The task is to find the biaxial strain in the (001) plane that brings the maximum zone-centre phonon frequency without LO shift of Sr2MgWO6 (I4/m) to 818.6 cm⁻¹ within 0.8 cm⁻¹. I use PBE in the unnamed code for each run. For the calculations, I am limited to -1, 0, +1 and +2 %.

The first run, at 0 %, gives 811.3 cm⁻¹. The result falls short of the target. I do not yet know the direction, so I try +2 % next, giving 802.2 cm⁻¹. The straight line through the last two runs crosses the target at about -1.6 %. I therefore calculate at -1 %, the nearest setting, which yields 819.0 cm⁻¹. That is close enough to the target of 818.6 cm⁻¹, and I stop.